The aim of this search is a density of 5.1 g/cm³ within 0.2 g/cm³ among 10 crystals of space group Cm. The density of each candidate was calculated individually with r2SCAN in VASP.

The table below gives the known mean atomic mass for every candidate.

```
candidate      mean atomic mass (u)
Cd3Pb9Te6SeS5                 133.6
BaCaZrNbO6                     45.8
Mg2ZnCd2O5                     41.9
Zr2TiGeO8                      35.9
ZrHfSN2                        66.0
Ta2Nb4Se15                     91.3
Mg6Se5S                        47.7
In4BrCl3                       80.7
Ba3SrSn2O8                     61.8
Al6AsP5                        32.6
```

Earlier results for crystals of space group Cm show that those with a higher mean atomic mass mostly have a higher density. I used this to guide the choice of the next candidate.

For the first candidate, Zr2TiGeO8, the calculation gives 4.6 g/cm³. Since the result falls short of the target, the next candidate has a higher mean atomic mass. I took BaCaZrNbO6 (45.8 u) and obtained 5.5 g/cm³. Linearly, the last two results suggest a mean atomic mass of roughly 41.4 u. The nearest remaining candidate, Mg2ZnCd2O5 (41.9 u), gives 5.2 g/cm³. The search therefore ends here, with this crystal as the one sought.